Finding the pressure that gives HfSn3O6 (P4/mmm) a chosen mean nearest-neighbour distance

In this part I wanted to find out at which pressure the mean nearest-neighbour distance of HfSn3O6 (P4/mmm) reaches 2.1894 Å, within 0.0010 Å. To answer this I ran calculations with PBEsol in GPAW. I could only run the calculations at 0, 2, 4 and 6 GPa.

I started at 0 GPa and got 2.1971 Å. Because pressure usually brings the atoms closer together, and my value was too high, I tried 2 GPa next and obtained 2.1890 Å.

The result is within the tolerance, which ended the search after two runs. Between the runs, the value should pass exactly 2.1894 Å at about 1.90 GPa, according to an interpolation.